The task is to locate the biaxial strain in the (001) plane for which the mean nearest-neighbour distance of TiGa5Cu2 (I4/mmm) equals 2.633 Å, with a tolerance of 0.001 Å. All runs use PBEsol in GPAW. Runs can be carried out at -1, -0.5, 0, +0.5 and +1 %, and at no other settings.

Starting at +0.5 %, the calculation returns 2.627 Å. It is known that stretching a crystal usually moves its atoms apart. With the current value too low, the search therefore continues at +1 %, where the result is 2.632 Å. With this value inside the tolerance, no further runs are needed.